Our goal here: a volume per atom of 22.796 Å³ for MgZn3TeS3 (P3m1), within 0.020 Å³, by choosing the right strain along [11-20] under uniaxial stress. All runs are done with PBE+D3(BJ) in SIESTA 5.4.2. The settings we are able to run are -1.5, 0, +1.5 and +3 %, and no others.

The first setting is −1.5 %, which gives 22.544 Å³.

A value that is too low has to be corrected, and because stretching a crystal usually gives it more volume, the correction means going to +1.5 %. That run gives 22.794 Å³. The result lies within the tolerance, which completes the search.